**Searching films that contain tin for a target ionisation energy**

Target: an ionisation energy of 8.036 eV ± 0.100 eV, among 10 films that contain tin. Each ionisation energy is calculated individually with PBE in GPAW. Known values of band gap from earlier calculations are collected here for all candidates.

```
candidate,crystal structure,film,band gap (eV)
Mg6SiGeSn(100),Imm2,4.6 Å,0.5
ZnSnO3(001),C2/m,15.3 Å,1.6
GeSnO4(001),P2_1/c,5.1 Å,1.1
SiGe4Sn(11-20),P3m1,"4.1 Å, H-capped",1.8
SnPb2Se2S(11-20),P3m1,6.5 Å,0.5
Si2GeSnC2(11-20),P3m1,3.5 Å,0.6
GeSnSb2Te5(010),Cm,12.4 Å,0.6
Cd2SnF6(100),I4/mmm,4.0 Å,1.8
SnSiO4(100),P2_1,13.9 Å,2.5
BaAg2SnSe4(010),I222,3.9 Å,1.8
```

In earlier results for films that contain tin, the ionisation energy is mostly higher where the band gap is larger. The search relies on this within these crystals.

Starting with Si2GeSnC2(11-20), we obtain an ionisation energy of 4.645 eV.

Since the value is too low, we choose SnSiO4(100), whose band gap is larger at 2.5 eV. The result is 8.080 eV.

This is the crystal the search was looking for.